To find the biaxial strain in the (110) plane that gives Al2Os (I4/mmm) a strain normal to the plane of −0.50 % (within 0.05 %), I ran a series of LDA calculations in GPAW. The set of settings is fixed at -1, -0.5, +0.5 and +1 %, and runs outside that set are not possible.

At −1 % the result is 0.51 %. Here it helps to recall that a crystal that is stretched in a plane usually gets thinner across it. The value is currently too high, so the next run uses −0.5 % and gives 0.25 %. The linear estimate from the last two runs is about +0.94 %. The nearest setting I can use is +1 %, and it gives −0.50 %. That counts as a match for the target, and the search is finished after three runs.